Among 13 crystals of space group Cmc2_1, one with a minimum direct gap of 4.3 eV within 0.2 eV is sought. Candidates are calculated one after another using LDA in GPAW 26.7.0. All structures had been relaxed with rev-vdW-DF2 prior to the calculations reported here.

The mean atomic mass of each candidate is already known and is listed below.

| candidate | mean atomic mass (u) |
|---|---|
| ZnGeO2 | 42.5 |
| SnPbO2 | 89.5 |
| HI | 64.0 |
| GeSnO2 | 55.8 |
| GeSnS2 | 63.9 |
| HF | 10.0 |
| MgGeO2 | 32.2 |
| ZnSnO2 | 54.0 |
| Sn2SbS2I3 | 100.5 |
| HCl | 18.2 |
| CdSnO2 | 65.8 |
| SnO | 67.4 |
| GeSnSe2 | 87.3 |

For crystals of space group Cmc2_1, previous results show a smaller minimum direct gap in most cases where the mean atomic mass is higher. This relation directs the search. The search begins with MgGeO2, whose minimum direct gap comes out as 2.3 eV. This is too low, so a crystal with a lower mean atomic mass is taken next: HF, whose mean atomic mass is 10.0 u. It gives 7.5 eV. The last two results, taken on a straight line, point to a mean atomic mass of about 23.7 u. The closest remaining crystal, HCl with 18.2 u, gives 5.5 eV. The search ended without a match. The results so far and the rule that guided the search place the wanted crystal at a mean atomic mass between 18.2 u and 32.2 u, but none of the untried candidates lies in that range. The closest result was that of HCl, at 5.5 eV.